Search among sheets that contain sulfur for a given minimum direct gap

Among 10 sheets that contain sulfur, a crystal with a minimum direct gap of 0.57 eV ± 0.05 eV is sought. Candidates are calculated one by one with LDA in VASP.

The mean nearest-neighbour distance of each candidate, known from earlier calculations, is listed below.

\begin{tabular}{lrr}
\hline
candidate & form & mean nearest-neighbour distance (Å) \\
\hline
ZrHfSeS3 & single layer & 2.53 \\
BiSbS3 & 3 layers & 2.72 \\
ZrS2 & turned 180°, S over a deeper S & 2.54 \\
Ba2GeSnS4 & single layer & 2.69 \\
TiSeS & single layer & 2.42 \\
Sb2TeSeS & 3 layers & 2.81 \\
Ga4TeSe2S & single layer & 2.41 \\
SnS2 & 3 layers & 2.56 \\
Bi2Te2S & 2 layers & 2.98 \\
LuSBr & single layer & 2.64 \\
\hline
\end{tabular}

Among sheets that contain sulfur, a larger mean nearest-neighbour distance mostly goes with a smaller minimum direct gap, according to earlier results. The choice of the next candidate follows this trend. ZrS2 is taken first. Result: 1.50 eV. This is too high, so a crystal with a larger mean nearest-neighbour distance is next: BiSbS3, with a mean nearest-neighbour distance of 2.72 Å. It gives 0.33 eV. By a linear estimate, the target corresponds to a mean nearest-neighbour distance of roughly 2.68 Å. Of those left, Ba2GeSnS4, at 2.69 Å, is the closest and yields 0.57 eV. This crystal satisfies the tolerance for the target value 0.57 eV, which ends the search after three runs.